### Finding a crystal with a given density of states at the Fermi level among crystals that contain titanium

Which crystal has a density of states at the Fermi level of 0.91 states/eV per atom, within 0.02 states/eV per atom? There are 8 crystals that contain titanium to choose from. We calculate the density of states at the Fermi level for one at a time, with RPBE in VASP. We already know the volume per atom of every candidate from earlier calculations. The values are as follows.

```
candidate           volume per atom (Å³)
Hf3Ti3Al2Au (Amm2)                 19.46
Hf3Ti3Al2Ni (Amm2)                 18.50
Hf3Ti3Al2Pt (Amm2)                 19.19
TiVSi2 (Cmmm)                      14.08
TiAlW (P-6m2)                      16.31
TiSi2 (Immm)                       14.42
TiAl2 (I4/mmm)                     16.62
TiGe2 (Immm)                       16.80
```

To choose, we look at earlier results for crystals that contain titanium. There, a higher density of states at the Fermi level mostly goes with a larger volume per atom.

The search begins with TiVSi2, which gives 0.67 states/eV per atom. We are too low. A crystal with a larger volume per atom should help. TiAlW has 16.31 Å³ and gives 0.47 states/eV per atom. The value for TiAlW went away from the target. The volume per atom is clearly not the only factor. The search continues. We are too low. A crystal with a larger volume per atom should help. Hf3Ti3Al2Au has 19.46 Å³ and gives 0.90 states/eV per atom. The search ends here, since this crystal is the one we looked for.